Progress on screening point defects in crystals that contain aluminium by change in volume per atom

This search goes through 9 point defects in crystals that contain aluminium looking for a change in volume per atom of 1.5 %, within 0.1 %. We run GFN1-xTB in tblite on one candidate at a time. From previous calculations we know the distance to the site's neighbours for every candidate. Here they are:

```
candidate,crystal structure,defect,mean distance to neighbours (Å)
Al4GaP5,I-4,6.67% Se,2.525
GaAlAs2,Cm,11.1% Ge,2.567
AlGaIn2P4,R3m,6.25% Te,2.796
AlGaIn4P6,P3m1,"Se-doped, cell of 36 atoms",2.587
Al5Ga3AsP7,R3m,"B-doped, cell of 48 atoms",2.146
Al4Ga2As5P,P3m1,25% Hg,2.666
Al5Ga2As7,C2,"Si-doped, cell of 28 atoms",2.359
AlGa2In2P5,Cm,"Sn-doped, cell of 30 atoms",2.579
Al3GaAs2P2,Cm,"Cd-doped, cell of 32 atoms",2.677
```

Earlier results for point defects in crystals that contain aluminium show that those with a larger distance to the site's neighbours mostly have a larger change in volume per atom. We use this to guide the choice.

The first candidate is B-doped Al5Ga3AsP7, and it gives -2.2 %. Too low. Going to a larger distance to the site's neighbours, we tried Se-doped AlGaIn4P6 (2.587 Å) and got 1.1 %. Drawing a straight line through the two latest results, the target should sit at a distance to the site's neighbours of roughly 2.640 Å. Among those left, Al4Ga2As5P with 25% Hg is nearest at 2.666 Å. Its result is 1.5 %. This crystal meets the target of 1.5 %, which completes the search.